Here the question is which of 11 crystals of space group P4/mmm reaches a density of states near the Fermi level of 0.16 states/eV per atom, give or take 0.01 states/eV per atom. The density of states near the Fermi level is computed for one candidate at a time, with r2SCAN+D3(BJ) in VASP. The crystal structures used here had been relaxed beforehand with PBE.

The table gives the known mean atomic mass of every candidate.

```
candidate    mean atomic mass (u)
Ca2CuBiO4                   52.08
Li2Mg3As2Te                 45.53
InAg6Sn                    110.09
BaMg4Si3                    39.85
Ca2CuSbO4                   41.18
LiCuH2                      18.13
BaAl4Si3                    41.19
Li2Mg3As2Se                 39.45
BaIn4Si3                    85.11
Li2Mg3As2S                  33.59
InTlSeS                    107.56
```

We can use a trend from earlier results for crystals of space group P4/mmm: those with a higher mean atomic mass mostly show a higher density of states near the Fermi level. Li2Mg3As2Se is the first candidate. Its result is 0.18 states/eV per atom. The result lies above the target, so we pick Li2Mg3As2S, whose mean atomic mass of 33.59 u is lower. Its result is 0.17 states/eV per atom. With this result inside the tolerance, the search stops here, after two runs.